One at a time, 12 crystals of space group Imm2 are calculated with rev-vdW-DF2 in VASP until one has a density of 6.04 g/cm³, within 0.10 g/cm³. The candidates, with their known mean atomic mass:

```
candidate  mean atomic mass (u)
Hf3WTe8                   145.0
TaMo3Te8                  124.1
AlB3P4                     22.9
SnS                        75.4
Mo2TeSe3                   92.7
TaMo3Se8                   91.7
W3MoTe8                   139.0
AlGa2N3                    34.7
Nb3WTe8                   123.6
TaMo3S8                    60.4
VW2SnS8                    66.2
VW2MoS8                    64.3
```

For crystals of space group Imm2, earlier results link a higher mean atomic mass with a higher density in most cases. That trend steers the choice of candidate.

The search starts with TaMo3Se8, whose density comes out at 7.32 g/cm³.

Above the target, so the search moves to a lower mean atomic mass. VW2MoS8, with 64.3 u, gives 6.05 g/cm³.

That result meets the target of 6.04 g/cm³, and the search stops after two runs.